**Finding the pressure at which FeC5O5 (C2/c) reaches a set lattice parameter b**

This search varies the pressure for FeC5O5 (C2/c). The target lattice parameter b is 6.503 Å, within 0.020 Å. Each run is a calculation with r2SCAN+D3(BJ) in the unnamed plane-wave code. The choice of setting is limited to 0, 1, 2 and 3 GPa.

Run 1 is at 0 GPa. It gives 6.654 Å. The value is too high. We know that pressure usually shortens the lattice parameters. So we move to 2 GPa. The result is 6.395 Å.

A linear estimate from the last two runs gives about 1.2 GPa. The run is made at 1 GPa, the nearest setting. Result: 6.495 Å. This matches 6.503 Å within the tolerance. The search stops after three runs.